I tried to identify which of 10 crystals that contain lead has a formation energy matching -2.224 eV/atom within 0.080 eV/atom. For this I ran PBEsol calculations in GPAW 26.7.0, one candidate at a time.

For each candidate, the volume per atom is known from earlier calculations, as shown in the following table.

| candidate | structure | volume per atom (Å³) |
|---|---|---|
| SnPbSeS | P3m1 | 26.71 |
| Zn5PbTe6 | P3m1 | 30.13 |
| NbAlPb2O6 | Fm-3m | 11.97 |
| Al2SnPbO6 | Fm-3m | 10.48 |
| ScPbBiTe4 | I-4m2 | 33.37 |
| Ge2Pb2TeSe2S | P4/mmm | 25.85 |
| ScTaPb2 | Amm2 | 22.14 |
| Pb5TeSe4 | C2/m | 29.22 |
| ZrNbPb2O6 | P4/m | 13.48 |
| TaPbNO2 | P4/mmm | 13.25 |

For crystals that contain lead, earlier results suggest that the formation energy is mostly higher when the volume per atom is larger. I used this rule to pick candidates.

I started with ScTaPb2, which gave 0.127 eV/atom.

Because the result was too high, I looked for a smaller volume per atom and chose NbAlPb2O6 at 11.97 Å³. I got -2.209 eV/atom.

This crystal is the one I was looking for, so the search ended there.